The density of SrFeNO2 (P4/mmm) as a function of biaxial strain in the (001) plane

This brief looks for the biaxial strain in the (001) plane at which SrFeNO2 (P4/mmm) has a density of 5.37 g/cm³, to within 0.02 g/cm³. The calculations use PBE and are run with VASP 6.6.1. For reference, the available settings are -2, -1, 0, +1 and +2 %, and no others.

The search starts at 0 %, with a result of 5.48 g/cm³. So far the result is too high, and stretching a crystal usually lowers its density. The search therefore continues with +2 %, and the value becomes 5.32 g/cm³.

A linear estimate based on the two most recent runs points to about +1.4 %. Running at the nearest setting, +1 %, gives 5.40 g/cm³. The search ends without a match. The target of 5.37 g/cm³ lies between the results for +1 % and +2 %, two neighbouring settings, but neither is within the tolerance. The closest is +1 %, with 5.40 g/cm³. A straight line between the two results reaches the target at about +1.4 %.

The table below lists every run described above, in the order in which they were made.

```
strain (%)  density (g/cm³)
0                      5.48
2                      5.32
1                      5.40
```